### Looking through crystals that contain magnesium for a target band gap

Using PBE in Quantum ESPRESSO, we search 8 crystals that contain magnesium for one with a band gap of 1.7 eV, allowing a deviation of 0.1 eV. Candidates are calculated one at a time.

From earlier calculations, the candidates have the following values of formation energy.

\begin{tabular}{lrr}
\hline
candidate & structure & formation energy (eV/atom) \\
\hline
Mg3Zn5O8 & Amm2 & -1.852 \\
MgSc2SiO6 & P-6m2 & -2.920 \\
MgIn2S4 & spinel & -0.825 \\
LiMg6InO8 & P4/mmm & -2.401 \\
LiMg2Ge & F-43m & -0.126 \\
CaMg2Bi2 & P-3m1 & -0.554 \\
MgZn3SnO6 & R3m & -1.598 \\
Mg2Pb3Se2S3 & R3m & -0.823 \\
\hline
\end{tabular}

For crystals that contain magnesium, a higher formation energy has mostly gone together with a smaller band gap in earlier results, and this helps us decide which candidate to try. First, we calculate Mg2Pb3Se2S3. The result is 0.4 eV. That is too low. Moving to a lower formation energy, we take Mg3Zn5O8, whose formation energy is -1.852 eV/atom. Its result is 1.7 eV. That is close enough to 1.7 eV, and the search among the crystals is complete.